We search 8 crystals of space group R3 for a formation energy of -0.92 eV/atom, within 0.05 eV/atom. Candidates are calculated one by one with PBE in VASP. Each candidate's volume per atom, taken from earlier calculations:

| candidate | volume per atom (Å³) |
|---|---|
| Al3Ga3WO12 | 9.859 |
| Al4NiPt3 | 14.307 |
| Fe3RuSn4 | 16.811 |
| GaFe3O6 | 10.164 |
| ScCuSn2O6 | 12.532 |
| ScGa2InO6 | 11.342 |
| MgTeO | 17.544 |
| Fe3TeO6 | 11.352 |

Among crystals of space group R3, those with a larger volume per atom mostly have a higher formation energy, according to earlier results. The search follows this.

1. Starting with Al3Ga3WO12, we obtain -2.25 eV/atom.
2. The value is too low. Next comes Al4NiPt3, whose volume per atom is larger, at 14.307 Å³. It gives -0.94 eV/atom.

This is the crystal we looked for.